To find the biaxial strain in the (001) plane at which the minimum direct gap of VIn2PO8 (Amm2) is 3.465 eV, within 0.020 eV, I ran a series of calculations with r2SCAN in VASP. I should add that I can only run the calculations at 0, +1.2, +2.4 and +3.6 % and at nothing in between.

I started at 0 % and got 3.685 eV. With the first run at the very end of the range and its value too high, there was just one direction left to go. +1.2 % came next and gave 3.602 eV. Drawing a straight line through the last two results puts the target at roughly +3.2 %. The closest setting I could use was +3.6 %, and there the result was 3.341 eV. From a linear estimate based on the last two runs, the target should lie near +2.5 %, so I went to the nearest available setting, +2.4 %, and got 3.478 eV. Since this lies within the tolerance, the search was complete after four runs.